The aim of this search is to identify, among 12 films with (110) faces, one whose electron affinity equals 4.63 eV to within 0.10 eV. Each candidate was calculated individually with GPAW at the PBE+D3(BJ) level. Structural relaxation had been carried out with PBEsol before the present calculations.

The table below gives the band gap of each candidate, taken from earlier calculations.

| candidate | crystal structure | film | band gap (eV) |
|---|---|---|---|
| AlSb(110) | zinc blende | 4.4 Å | 1.430 |
| Mg2Si(110) | antifluorite | 8.9 Å | 0.511 |
| C(110) | diamond | 3.8 Å, H-capped | 2.750 |
| ZnSe(110) | – | 12 Å, Se at the surface | 1.787 |
| AlN(110) | rock salt | 7.2 Å | 0.773 |
| InP(110) | zinc blende | 12.5 Å | 1.132 |
| CsKS(110) | half-Heusler | 5.5 Å | 1.734 |
| CsCl(110) | CsCl type | 5.7 Å | 4.411 |
| InCuSe2(110) | I-42d | 12.2 Å | 0.479 |
| GaP(110) | zinc blende | 5.8 Å | 0.414 |
| ZnBeO2(110) | I-42d | 9.0 Å | 2.779 |
| MgCdTe2(110) | I-42d | 11.4 Å | 1.942 |

Earlier results for films with (110) faces show that those with a larger band gap mostly have a smaller electron affinity, and this trend was used to guide the choice of candidates. For Mg2Si(110), taken first, the result is 3.27 eV. Being below the target, this result points to a smaller band gap. GaP(110), with 0.414 eV, was therefore calculated next and gives 4.94 eV. This is too high, so a crystal with a larger band gap was chosen next: InCuSe2(110), with a band gap of 0.479 eV. It gives 4.46 eV. The search ended without success. Judging from the values already computed and from the rule by which candidates were chosen, a suitable crystal would have its band gap in the range 0.414 eV to 0.479 eV. No remaining candidate meets this condition. Of those calculated, InCuSe2(110) came closest, at 4.46 eV.